Films with (010) faces: selection by minimum direct gap

Goal: a minimum direct gap of 1.98 eV, within 0.10 eV, among 12 films with (010) faces. Method PBEsol, program unnamed, one crystal per run. Candidates with their mean nearest-neighbour distance, as calculated before:

| candidate | crystal structure | film | mean nearest-neighbour distance (Å) |
|---|---|---|---|
| ZnCd2Hg2S5(010) | Cm | 8.1 Å | 2.3962 |
| Al3InAs4(010) | Cm | 6.1 Å | 2.4600 |
| YNbO4(010) | C2/c | 10.9 Å | 1.9259 |
| LiTa2AgTe6(010) | C2/m | 3.7 Å | 2.7194 |
| HfTiSe4(010) | Pc | 6.5 Å | 2.4529 |
| AlGa2In3As3P3(010) | Cm | 12.2 Å | 2.4349 |
| BaSrZn2S2O2(010) | Amm2 | 9.6 Å | 2.1878 |
| LaTaO4(010) | C2/c | 11.4 Å | 1.9541 |
| Ge2SnTe2Se(010) | Cm | 10.4 Å | 2.6910 |
| AlGaIn4As6(010) | Cm | 12.6 Å | 2.5182 |
| In5Sb2AsP2(010) | Cm | 6.5 Å | 2.6090 |
| Ge3Sn3Te3SeS2(010) | Cm | 12.4 Å | 2.6167 |

Previous results for films with (010) faces: larger mean nearest-neighbour distance, mostly smaller minimum direct gap. Used to order the candidates. First candidate: YNbO4(010). Minimum direct gap: 3.44 eV. Too high, so the search moves to a larger mean nearest-neighbour distance. BaSrZn2S2O2(010), with 2.1878 Å, gives 1.97 eV. This crystal fits. No further candidates checked.